### The film height of TlI (single layer) as a function of biaxial strain in its plane

Using SevenNet-0 in SevenNet, we looked for the biaxial strain in its plane at which the film height of TlI (single layer) comes to 3.48 Å, allowing a deviation of 0.01 Å. The available runs are restricted to 0, +0.5, +1 and +2 %, and intermediate settings were not computed.

At 0 %, the starting point, the result is 3.59 Å. With the first run at an extreme setting giving too high a value, there was only one way to go, and +0.5 % was run next, giving 3.56 Å. A linear estimate from the last two runs points to about +1.83 %. We used +2 %, as near to this as possible, and found 3.48 Å. That is close enough to the target, 3.48 Å, and the search stops here after three runs.

For reference, the runs just described are summarised below in the order in which they were performed.

| strain (%) | height (Å) |
|---|---|
| 0 | 3.59 |
| 0.5 | 3.56 |
| 2 | 3.48 |